Among 11 crystals that contain rubidium, I looked for one with a minimum direct gap of 3.38 eV, within 0.10 eV, calculating one at a time with TPSS in VASP 6.6.1. Relaxation of the structures was done earlier, with PBEsol. For guidance I had the mean atomic mass of all candidates already, as in this table.

| candidate | mean atomic mass (u) |
|---|---|
| CsRbAl2BrCl5 (Imm2) | 53 |
| RbLaS2 (R-3m) | 72 |
| Rb2LuYMg8Sb8 (C2/m) | 80 |
| Rb2BaMgP2O8 (P-3m1) | 37 |
| RbKBrF (Pmmm) | 56 |
| RbH (rock salt) | 43 |
| RbYCdN2 (P-4m2) | 63 |
| CsRbGa2BrCl5 (Imm2) | 61 |
| RbLiTa2O6 (P4/mmm) | 55 |
| CsRbTl2BrCl5 (Imm2) | 88 |
| CsRbIn2BrCl5 (Imm2) | 71 |

To choose, I relied on what earlier results show for crystals that contain rubidium: where the mean atomic mass is higher, the minimum direct gap is mostly smaller.

1. First up was RbLiTa2O6, with a result of 2.29 eV.
2. With the result too low, RbH came next because of its lower mean atomic mass (43 u). It gave 3.38 eV.

That matches the target of 3.38 eV, so the search among the crystals ended here after two runs.